**The strain along [0001] under uniaxial stress at which TiSiC2 (R3m) reaches a target transverse strain**

The task is to set the strain along [0001] under uniaxial stress so that the transverse strain of TiSiC2 (R3m) is -0.307 %, give or take 0.030 %. We use r2SCAN+D3(BJ)-ATM calculations in the unnamed plane-wave code. Only the following settings are possible for the runs: -1.6, -0.8, +0.8 and +1.6 %.

The first run is at -0.8 %. It gives 0.175 %. The value so far is too high. We know that a crystal that is stretched in one direction usually shrinks across it. So the next run used +0.8 %. It gave -0.166 %.

We draw a straight line through the last two results. It meets the target at about +1.46 %. So we run at +1.6 %, the closest available setting, and get -0.322 %. This is within the tolerance, and the search is finished.